## Biaxial strain in its plane and the minimum direct gap of WSeS (single layer)

The aim was to find the biaxial strain in its plane at which the minimum direct gap of WSeS (single layer) reached 1.581 eV, within 0.020 eV. Each run was a PBE calculation in VASP. No runs were possible at settings other than -1, 0, +1 and +2 %.

The starting point was 0 %, where the value came out as 1.697 eV. The result lay above the target, and a second point was needed to find the direction. At +2 % the value was 1.460 eV.

The straight line through the two latest points met the target at about +1.0 %. At +1 %, the nearest available setting, the result was 1.573 eV. Since this lay within the tolerance, the search was complete.